Which of these 11 crystals of three elements has a band gap of 1.1 eV, within 0.2 eV? To find out, I calculate the band gap for one candidate at a time with rSCAN in GPAW. Before these calculations, the structures had been relaxed with PBE.

Below, each candidate is listed with its mean atomic mass, which was known beforehand.

```
candidate          mean atomic mass (u)
Ni5CuSe6 (R-3)                     69.2
Al2SbAs (P-4m2)                    62.7
AlGa3O6 (R3)                       33.2
WPb3S6 (Fm-3m)                     99.8
PbTiO3 (R3m)                       60.6
TiSnS4 (I-4m2)                     49.1
Ga2SbAs (P3m1)                     84.0
LuAlO3 (R3c)                       50.0
LiAg2Ge (Heusler)                  73.8
Nb6GaSb (Pm-3)                     93.6
AlBN2 (R3m)                        16.5
```

What helps here is that, for crystals of three elements, earlier results show a higher mean atomic mass mostly going with a smaller band gap. I picked candidates on that basis.

Starting with Ga2SbAs, the result was 0.0 eV.

Too low, so the search moved to a lower mean atomic mass. The next candidate, Ni5CuSe6 with 69.2 u, gave 0.0 eV.

The result lies below the target. The next candidate was PbTiO3, with a lower mean atomic mass of 60.6 u, and it gave 2.7 eV.

A straight line through the last two results puts the target at a mean atomic mass of about 65.7 u. Of the candidates left, Al2SbAs comes nearest, at 62.7 u, and it gave 1.0 eV.

Since that is close enough to 1.1 eV, this crystal is the one the search was meant to find, and the search ends after four runs.